For Cd5HgTe3S3 (Pm), we search for the share of Te replaced by Se that gives a volume per atom of 26.9 Å³, with a tolerance of 0.1 Å³. The calculations use revPBE+D3(BJ) in SIESTA 5.4.2. Runs can only be done at the following settings: 0, 33.3, 66.7 and 100 %.

Starting at 33.3 %, we obtain 28.5 Å³.

That is too high. One run does not tell us which way to go, so we make a second run at 66.7 %, which gives 27.7 Å³.

The direction was right but the step was too small. Going on to 100 %, we get 26.9 Å³.

The result lies within the tolerance, which completes the search.